### A target band gap among crystals of four elements

Candidates: 9 crystals of four elements. Target band gap: 1.27 eV, within 0.10 eV. Method: PBE in ABINIT, one candidate at a time.

Earlier calculations give the formation energy of each candidate:

\begin{tabular}{lrr}
\hline
candidate & structure & formation energy (eV/atom) \\
\hline
Cs2SnI4Br2 & Imm2 & -1.16 \\
HgSiAsN & P3m1 & 0.21 \\
BaSrZr2O6 & P4/mmm & -3.24 \\
YCuTeO & P3m1 & -1.52 \\
Al2GaIn2P5 & Cm & -0.42 \\
MgZn2TeS2 & P3m1 & -0.85 \\
NaHf2BiO6 & P4mm & -2.57 \\
HfSi2GeO8 & I-4m2 & -2.42 \\
BaAl2B2O7 & R32 & -2.83 \\
\hline
\end{tabular}

Earlier results for crystals of four elements show a trend. Those with a higher formation energy mostly have a smaller band gap. This guides the choice.

First up: YCuTeO, with a calculated band gap of 0.00 eV. The result is too low. Next is HfSi2GeO8, with a lower formation energy (-2.42 eV/atom). It gives 1.28 eV. The result matches 1.27 eV. This crystal is the answer.